At which biaxial strain in its plane does the electron affinity of SnO (single layer) reach 2.563 eV, within 0.030 eV? Calculations with PBEsol in GPAW answer this. Before these calculations, the structures were relaxed with PBE. Calculations can be run only at the settings 0, +1.5, +3 and +6 %, so the answer has to be taken from among these values.

The result of the first run, at 0 %, is 2.473 eV. The search began at the edge of the available settings, where the result came out too low. This leaves one direction open, and the run with +1.5 % gives 2.624 eV. The search ends without a match. The target, 2.563 eV, lies between the results of the neighbouring settings 0 % and +1.5 %, and both miss it by more than the tolerance. The nearest is +1.5 % at 2.624 eV, and linear interpolation places the target near +0.9 %.